### Finding the biaxial strain in the (0001) plane that gives MgCO3 (R-3c) a target basal-plane lattice thermal conductivity at 300 K

For MgCO3 (R-3c) we ask which biaxial strain in the (0001) plane gives a basal-plane lattice thermal conductivity at 300 K of 16.4 W/(m K) within 0.1 W/(m K). The answer comes from a series of PBEsol calculations carried out in VASP 6.6.1. Only -1, -0.5, 0, +0.5 and +1 % can be chosen as settings for a run.

We begin with 0 %, which gives 16.0 W/(m K). We are below the target and need a second point to find the direction. At +0.5 % the result is 15.6 W/(m K).

Drawing a straight line through the last two points, we expect the target at about -0.50 %. At -0.5 %, the nearest setting we can use, the result is 16.4 W/(m K). This is close enough to 16.4 W/(m K), so the search is complete after three runs.

The table below lists every run described above, in the order in which it was made.

| strain (%) | basal-plane lattice thermal conductivity at 300 K (W/(m K)) |
|---|---|
| 0 | 16.0 |
| 0.5 | 15.6 |
| -0.5 | 16.4 |